# The biaxial strain in the (001) plane that gives Al8Cu3Rh (C2) a chosen density

At what biaxial strain in the (001) plane does Al8Cu3Rh (C2) have a density of 4.96 g/cm³, within 0.01 g/cm³? LDA runs in VASP are used to find out. The available settings are -2.4, -1.2, 0, +1.2 and +2.4 %, and nothing in between can be run.

Run one: 0 %, giving 4.91 g/cm³.

Current value: too low. It is known that stretching a crystal usually lowers its density. Accordingly, -2.4 % comes next and gives 4.99 g/cm³.

The last two results, joined by a straight line, point to about -1.5 %. At -1.2 %, the closest setting, the value is 4.94 g/cm³.

The search ends without a match. Between the neighbouring settings -2.4 % and -1.2 % the target of 4.96 g/cm³ is crossed, yet both results miss the tolerance. -1.2 % comes closest, at 4.94 g/cm³. Linear interpolation puts the target near -1.7 %.